**Formation energy across crystals that contain niobium: a targeted search**

The question is which of 13 crystals that contain niobium reaches a formation energy of -3.12 eV/atom to within 0.10 eV/atom. Candidates are calculated one after another with r2SCAN in VASP. The candidates and their mean nearest-neighbour distance, as obtained in earlier calculations, are set out below.

| candidate | structure | mean nearest-neighbour distance (Å) |
|---|---|---|
| TaNbC | P-3m1 | 2.1944 |
| NbV3C4 | Pm-3m | 2.1263 |
| TaNbVC2 | R3m | 2.1433 |
| HfNb5C3N3 | Cm | 2.1858 |
| Ba2ScNbO6 | Amm2 | 2.1384 |
| Hf2Ti5NbSi8 | Pmm2 | 2.5952 |
| Nb2VCN2 | P3m1 | 2.1447 |
| NbMoN2 | P3m1 | 2.1795 |
| Ta2Nb3As5 | R-3m | 2.5917 |
| Zr2NbVO8 | I-4 | 1.9568 |
| NbAl3C4 | Cmmm | 2.1446 |
| TaNbAl2O8 | P2 | 1.8933 |
| NbVN2 | Fdd2 | 2.1084 |

Earlier work on crystals that contain niobium shows that a larger mean nearest-neighbour distance is mostly found together with a higher formation energy, and this is used to direct the search.

First to be calculated is NbAl3C4, with 0.12 eV/atom.

Above target. Next: TaNbAl2O8, smaller mean nearest-neighbour distance (1.8933 Å). Result: -3.19 eV/atom.

This crystal meets the target of -3.12 eV/atom, which concludes the search after two runs.